### Reaching a target band gap in ZrMoO5 (I4mm) by adjusting the pressure

At what pressure does the band gap of ZrMoO5 (I4mm) come to 0.995 eV, within 0.010 eV? Calculations with PBEsol in VASP 6.6.1 answer this. The available settings are limited to 0, 4, 8 and 12 GPa.

The first calculation is done at 12 GPa. It comes out at 1.141 eV. The first run already used a setting at one end of the range, and its result came out too high. That leaves only the settings on one side, so the next run uses 8 GPa, which gives 0.993 eV. This is close enough to the target, and no further runs are needed.